Matching a required work function of ZrTa (Cmmm) through the thickness of a film with (010) faces

For ZrTa (Cmmm), the thickness of a film with (010) faces was varied to bring the work function to 4.16 eV, within 0.01 eV. Each run was a PBEsol calculation in the unnamed code. Runs were possible only at the settings 7.2, 9.5, 11.9 and 14.3 Å, so the calculations were limited to these values.

The first run, at 7.2 Å, gave 4.35 eV. Since the first run had been at the end of the available settings and its value was too high, the remaining candidates all lay on one side. Running 9.5 Å next gave 4.16 eV. At 9.5 Å the value was 4.16 eV, which met the target. The search took two runs.